### Searching crystals of space group I4/mmm for a target density

Calculations with LDA in VASP, performed for one candidate at a time, were used to find which of 13 crystals of space group I4/mmm has a density of 2.92 g/cm³, within 0.30 g/cm³. The mean atomic mass of each candidate is already known and listed below.

<table>
<tr><th>candidate</th><th>mean atomic mass (u)</th></tr>
<tr><td>Sn4Pb4Te3SeS4</td><td>118.4</td></tr>
<tr><td>Pb3TeS2</td><td>135.6</td></tr>
<tr><td>WP2</td><td>81.9</td></tr>
<tr><td>Ag4WO4</td><td>75.5</td></tr>
<tr><td>Ba2TiO4</td><td>55.2</td></tr>
<tr><td>AlCuPt2</td><td>120.2</td></tr>
<tr><td>Li2P2C</td><td>17.6</td></tr>
<tr><td>Ge</td><td>72.6</td></tr>
<tr><td>Al4CuMo</td><td>44.6</td></tr>
<tr><td>Ge3TeS2</td><td>68.3</td></tr>
<tr><td>Al</td><td>27.0</td></tr>
<tr><td>InO</td><td>65.4</td></tr>
<tr><td>Sn3TeS2</td><td>91.3</td></tr>
</table>

Among crystals of space group I4/mmm, a higher mean atomic mass has mostly gone with a higher density in earlier results. The search was guided by this relation.

The first candidate, Ge, gives a density of 5.12 g/cm³. Being too high, the value calls for a lower mean atomic mass. For Ba2TiO4, with 55.2 u, the result is 6.30 g/cm³. Against the expected trend, Ba2TiO4 moved the result further from the target. Since the mean atomic mass does not account for everything, we continued. Next, Li2P2C was chosen for its lower mean atomic mass of 17.6 u, since the previous value was too high. It yields 1.28 g/cm³. Assuming a linear relation between the last two points, the target corresponds to a mean atomic mass of roughly 29.9 u. Among the candidates left, Al is closest at 27.0 u, and it yields 2.73 g/cm³. Since its value matches the target of 2.92 g/cm³ within the tolerance, this crystal is the one that was looked for.